For CdSe (wurtzite), the elastic constant C11 depends on pressure. Which value gives 88.06 GPa, within 0.80 GPa? PBEsol calculations in VASP decide. For this search, the available settings are 0, 2, 4 and 6 GPa. Values in between cannot be calculated.

The first run, at 4 GPa, gives 85.88 GPa.

Below target. To learn which way to move, a second run is made at 6 GPa. It gives 90.11 GPa. So no available setting works. The neighbours 4 GPa and 6 GPa bracket 88.06 GPa, but both results fall outside the tolerance. 6 GPa is closest, with 90.11 GPa. A straight line through the two results meets the target at roughly 5.0 GPa.